The pressure at which InI (Cmcm) has the wanted mean nearest-neighbour distance

Which pressure puts the mean nearest-neighbour distance of InI (Cmcm) at 3.1146 Å, within 0.0050 Å? Calculations with r2SCAN in VASP settle it. Runs are only available at 0, 1.5, 3 and 6 GPa.

At 3 GPa the result is 3.1675 Å.

Pressure usually brings the atoms closer together. With the current value too high, that points to 6 GPa, and the run there gives 3.1138 Å.

Close enough to 3.1146 Å, so that ends the search after two runs.

An interpolation between the runs puts exactly 3.1146 Å at about 5.96 GPa.